Search over biaxial strain in the (0001) plane for a target density in NaN3 (R-3m)

Goal: find the biaxial strain in the (0001) plane at which the density of NaN3 (R-3m) reaches 1.85 g/cm³, within 0.01 g/cm³. Calculations with r2SCAN in GPAW 26.7.0 are used to answer this. We can run at -1.6, -0.8, 0, +0.8 and +1.6 %, with nothing in between.

At 0 %, the first calculation returns 1.89 g/cm³. Result too high at this point. It is known that stretching a crystal usually lowers its density. Following that, +1.6 % was tried and gave 1.85 g/cm³. Close enough to 1.85 g/cm³. Done after two runs.